The task is to pick, from 12 crystals that contain niobium, one with a mean nearest-neighbour distance of 2.5499 Å, allowing 0.0200 Å either way. The mean nearest-neighbour distance of each candidate is calculated with PBEsol in GPAW 26.7.0, one at a time. The table below gives the known mean atomic mass of each candidate.

| candidate | mean atomic mass (u) |
|---|---|
| TaNbCo6 (P4/mmm) | 78.4 |
| Nb3V3GaGe (R3) | 71.7 |
| Nb6C5N (P-31m) | 52.6 |
| NbSeO (Cmmm) | 62.6 |
| Ta2Nb3C2N3 (Amm2) | 70.7 |
| Sr2ScNbO6 (I4/m) | 40.9 |
| NbRu (R-3m) | 97.0 |
| NbW3Si3Ge (Pmm2) | 100.2 |
| NbMoO4 (Cmmm) | 42.1 |
| TaNb2Al7Cu2 (Cm) | 56.9 |
| Nb2AsP (Pmm2) | 72.9 |
| Nb2C (P-3m1) | 65.9 |

For crystals that contain niobium, earlier results show that the mean atomic mass and the mean nearest-neighbour distance mostly rise together, so that a higher mean atomic mass goes with a larger mean nearest-neighbour distance. We used this trend to pick the next candidate. The first candidate is Nb6C5N, and its mean nearest-neighbour distance comes out as 2.2105 Å. That lies below the target, so we move to TaNbCo6, which has a higher mean atomic mass of 78.4 u. The calculation gives 2.5391 Å. This crystal is therefore the one we set out to find, with 2.5499 Å as the target, and no further candidates needed checking.